The band gap of crystals that contain selenium and the search for a match

Can one of 16 crystals that contain selenium reach a band gap of 1.95 eV? A match within 0.10 eV counts. We test candidates one after another with HSE03, run in VASP 6.6.1. Before these calculations, the structures had been relaxed with PBEsol.

We already know the mean atomic mass of all candidates. Here it is.

```
candidate           mean atomic mass (u)
Gd2SeO2 (P-3m1)                     85.1
Pb7Se3S4 (R-3m)                    129.7
AlTlSe2 (I4/mcm)                    97.3
Mg3CdTe2SeS (Pmm2)                  68.9
Zn5TeSe2S2 (Imm2)                   67.7
MgSnSe2 (P-6m2)                     75.2
Mg8Se3S5 (P3m1)                     37.0
MgHgSe2 (P-6m2)                     95.7
MgCd3Te2SeS (Pmm2)                  91.0
Ge6Te2Se3S (Cm)                     80.0
GaInSe2 (Pmn2_1)                    85.6
Pb3Te2Se (P-6m2)                   159.3
SnPb6Se7 (R-3)                     136.8
ZnSe (zinc blende)                  72.2
ZnIn2Se4 (I-4)                      87.3
Hg4Te3Se (P-4m2)                   158.0
```

A rule of thumb guides the next pick. In earlier results for crystals that contain selenium, those with a higher mean atomic mass mostly have a smaller band gap.

1. For SnPb6Se7, the first candidate, the band gap is 0.33 eV.
2. That is too low. So the next crystal should have a lower mean atomic mass. We pick GaInSe2, with 85.6 u. It gives 1.14 eV.
3. That falls short. Next is Zn5TeSe2S2, whose mean atomic mass is lower at 67.7 u. The calculation yields 1.96 eV.

That is close enough to 1.95 eV. The search among the crystals ends here.